## Which of the aluminium-doped crystals that contain nitrogen meets a target change in volume per atom

Which of 11 aluminium-doped crystals that contain nitrogen has a change in volume per atom of −0.561 %, within 0.100 %? The change in volume per atom is calculated with PBE in Quantum ESPRESSO 7.5, one candidate at a time. Each candidate's distance to the site's neighbours is available from earlier work, summarised here:

| candidate | crystal structure | defect | mean distance to neighbours (Å) |
|---|---|---|---|
| Sc2InN3 | P-3m1 | Al-doped, cell of 36 atoms | 2.16 |
| Ga2InN3 | P3m1 | Al-doped, cell of 36 atoms | 1.90 |
| Si3N4 | P6_3/m | Al-doped, cell of 28 atoms | 1.84 |
| Si5GeN8 | I-4 | Al-doped, cell of 28 atoms | 1.89 |
| ScInN2 | P4/mmm | Al-doped, cell of 32 atoms | 2.21 |
| B3PN2 | Cm | Al-doped, cell of 36 atoms | 1.77 |
| Ge3N4 | P6_3/m | Al-doped, cell of 28 atoms | 1.86 |
| YScInN3 | Imm2 | Al-doped, cell of 30 atoms | 2.29 |
| Ga3InN4 | P3m1 | Al-doped, cell of 32 atoms | 1.94 |
| Y2Si3N4O3 | P-42_1m | Al-doped, cell of 48 atoms | 1.87 |
| Ge3Sn3N8 | C2 | Al-doped, cell of 28 atoms | 1.89 |

For aluminium-doped crystals that contain nitrogen, earlier data suggest the distance to the site's neighbours and the change in volume per atom mostly move in opposite directions: a larger distance to the site's neighbours usually means a smaller change in volume per atom. This steers the search. We start with Al-doped Ge3N4. Its change in volume per atom comes out at 0.296 %. The result is above the target. Moving to a larger distance to the site's neighbours, we try Al-doped Ga3InN4 (1.94 Å), which gives −0.573 %. This crystal fits the target, and the search ends here.